We have 13 crystals that contain carbon and want the one whose product of resistivity and mean free path is 23.0 ×10⁻¹⁶ Ω m², within 0.3 ×10⁻¹⁶ Ω m². Each candidate gets its own r2SCAN calculation in the unnamed plane-wave code, one after another.

Here is the volume per atom for each candidate, taken from earlier calculations:

| candidate | volume per atom (Å³) |
|---|---|
| Mo2C (Pnnm) | 12.393 |
| VWC2 (Pmm2) | 9.843 |
| Nb2GaC (R3m) | 14.407 |
| TaVC2 (P-3m1) | 10.575 |
| HfTiPC (P3m1) | 13.981 |
| NbWC2 (Pmm2) | 10.974 |
| HfTiCN (P4/mmm) | 10.981 |
| TiNbCN (R3m) | 10.431 |
| Nb2GaC (R-3m) | 14.602 |
| Hf2InC (R3m) | 17.614 |
| Zr3C2N (I4/mmm) | 12.737 |
| WSiC2 (R3m) | 11.617 |
| Zr2BC (P-3m1) | 13.846 |

Earlier results for crystals that contain carbon show that a larger volume per atom mostly goes with a larger product of resistivity and mean free path, and we use that to pick the next candidate.

1. First up is Zr2BC, which gives 12.1 ×10⁻¹⁶ Ω m².
2. Since that is too low, Hf2InC, with a larger volume per atom of 17.614 Å³, is next. Result: 23.1 ×10⁻¹⁶ Ω m².

With 23.1 ×10⁻¹⁶ Ω m², Hf2InC meets the target of 23.0 ×10⁻¹⁶ Ω m². The search took two runs.